Finding the biaxial strain in the (0001) plane at which Mg2HgTe2Se (P3m1) reaches a target maximum zone-centre phonon frequency without LO shift

At what biaxial strain in the (0001) plane does Mg2HgTe2Se (P3m1) reach a maximum zone-centre phonon frequency without LO shift of 293.72 cm⁻¹, within 1.00 cm⁻¹? Calculations with PET-OMAD-S+D3(BJ) in UPET 0.3.1 can answer that, as follows. Of all the settings one might want, only -1.2, 0, +1.2 and +2.4 % can actually be computed.

Starting at 0 %, the calculation gives 297.24 cm⁻¹. This is too high. One run does not show which direction to move in, so the second run is at +2.4 %, giving 287.26 cm⁻¹. A straight line through the last two runs reaches the target at about +0.8 %. The nearest available setting is +1.2 %, which gives 291.59 cm⁻¹. No setting hits the target. The target of 293.72 cm⁻¹ lies between the results for 0 % and +1.2 %, which are neighbouring settings, but neither result is within tolerance. The closest is +1.2 %, with 291.59 cm⁻¹. A straight line between the two results reaches the target at about +0.7 %.

To keep track, this table collects each run mentioned above in chronological order.

\begin{tabular}{lr}
\hline
strain (\%) & max. phonon at Γ, no LO shift (cm⁻¹) \\
\hline
0 & 297.24 \\
2.4 & 287.26 \\
1.2 & 291.59 \\
\hline
\end{tabular}